To identify a crystal with a work function of 4.886 eV (tolerance 0.060 eV) among 12 films with (110) faces that contain phosphorus, PBEsol calculations were run in the unnamed code for one candidate at a time.

The table below gives the mean nearest-neighbour distance for each candidate, as obtained in previous calculations.

```
candidate,crystal structure,film,mean nearest-neighbour distance (Å)
LaIrP(110),I4_1md,7.3 Å,2.5196
Ga5Sb2P3(110),–,"10 Å, Sb at the surface",2.3705
IrGeP(110),Pmn2_1,10.1 Å,2.3227
NbP(110),I4_1md,5.9 Å,2.4521
Al3SbP2(110),–,"12 Å, Sb at the surface",2.3862
CuP2(110),P2_1/c,7.1 Å,2.2259
Ti10Ta5Bi3P2(110),–,"12 Å, P at the surface",2.7409
WP2(110),C2/m,8.7 Å,2.3653
Ga5Bi3P2(110),–,"11 Å, P at the surface",2.5394
Ga5P3N2(110),–,"10 Å, N at the surface",2.1286
La3PTe2(110),I4/mmm,9.5 Å,2.9512
Zr6AsP2N3(110),–,"8 Å, P at the surface",2.3340
```

The choice was guided by earlier results for films with (110) faces that contain phosphorus, in which a larger mean nearest-neighbour distance mostly went with a smaller work function. The first candidate was NbP(110), for which the work function came out as 3.873 eV. Since the value fell short of the target, the next candidate had a smaller mean nearest-neighbour distance. This was Ga5P3N2(110) (2.1286 Å), which gave 4.942 eV. With this result, the crystal that was looked for had been found.